## Searching over the share of As replaced by P for a wanted lattice parameter a in AlInBiAs (R3m)

At which share of As replaced by P does the lattice parameter a of AlInBiAs (R3m) reach 7.484 Å, within 0.006 Å? Calculations with r2SCAN+rVV10 in the unnamed plane-wave code should answer this. Calculations can be done at 0, 33.3, 66.7 and 100 % and at no other setting.

At 66.7 %, the result is 7.527 Å. That is too high. One run alone does not tell which way to go, so the next is at 0 %. It gives 7.611 Å.

That step made things worse. Going the other way, to 100 %, gives 7.486 Å. Close enough to the target of 7.484 Å. The search ends after three runs.